### Matching a target transverse speed of sound within a set of crystals of three elements

Among 12 crystals of three elements, we look for one with a transverse speed of sound of 3.05 km/s within 0.07 km/s, calculating the transverse speed of sound with SevenNet-0 in SevenNet for one candidate at a time.

For all candidates, the mean atomic mass is known in advance, as the following table shows.

```
candidate     structure  mean atomic mass (u)
LiScO2             Pnma                 20.97
TiPtGe     half-Heusler                105.19
InNi2Sb          Pmn2_1                 88.49
CuPtO2             R-3m                 72.66
Mg2Ni3B            R-3m                 39.25
Al4BAs5            Imm2                 49.33
HgSbSe2            R-3m                120.07
CuAgCl2            P3m1                 60.58
TiAl2Ag          P4/mmm                 52.43
Be4Te3O           P-43m                 54.36
Na6BiAs           P-6m2                 52.73
MgCdPt4             P-6                152.84
```

Earlier results establish a rule that holds for crystals of three elements: as the mean atomic mass rises, the transverse speed of sound mostly falls. This rule steers the search. The first candidate is TiAl2Ag, and its transverse speed of sound comes out as 2.20 km/s. The result is too low. A lower mean atomic mass points to LiScO2, with 20.97 u, and the calculation gives 3.73 km/s. The last two results, joined by a straight line, point to a mean atomic mass of about 34.95 u. Among the candidates left, Mg2Ni3B with 39.25 u is nearest, and its result is 3.04 km/s. This crystal is the one the search looks for, so it ends here.